## Selection of a crystal with a chosen volume per atom from crystals of space group C2 that contain lead

The goal is a crystal with a volume per atom of 32.980 Å³, within 0.800 Å³, from among 14 crystals of space group C2 that contain lead. Each candidate is computed separately using PET-OMat-S in UPET 0.3.1. Listed below is the mean atomic mass, already available, for each candidate.

```
candidate       mean atomic mass (u)
Pb4Te2SeS                        149
Si3Pb2C5                          56
Si4Ge6SnPb                        73
Mg2Hg2Ge3PbAs8                    92
Ge7SnPb6                         134
Si3Ge5Pb2                         86
GeSnPb6C4                        124
Sn9Pb                            128
MgGePb2N4                         71
CuAuSn4Pb4                       156
Zn2Pb2As3P                       100
Mg2Hg2GePb3As8                   109
Si2Ge3Sn6Pb                       99
Si3Pb3N8                          58
```

Earlier results for crystals of space group C2 that contain lead show that those with a higher mean atomic mass mostly have a larger volume per atom. This guides the choice.

Si4Ge6SnPb is calculated first and gives a volume per atom of 24.915 Å³. To raise the value, a candidate with a higher mean atomic mass is taken: Mg2Hg2GePb3As8, at 109 u. The result is 29.606 Å³. By a linear estimate from the last two results, the target corresponds to a mean atomic mass near 135 u. Ge7SnPb6, with 134 u, is the closest remaining candidate and gives 32.910 Å³. This crystal fulfils the condition. The search ends after three runs.